### Matching a required volume per atom of RbAu (CsCl type) through the biaxial strain in the (001) plane

For RbAu (CsCl type), the biaxial strain in the (001) plane was varied to bring the volume per atom to 37.3 Å³, within 0.1 Å³. Each run was a PBE calculation in VASP 6.6.1. We were able to run the calculations at 0, +0.75, +1.5 and +2.25 % and at no other settings.

At 0 %, the first calculation gave 36.9 Å³. At this point the value was too low. From physics, stretching a crystal usually gives it more volume. Following this, +0.75 % was run next and gave 37.3 Å³. The result was within the tolerance, and the search ended here after two runs.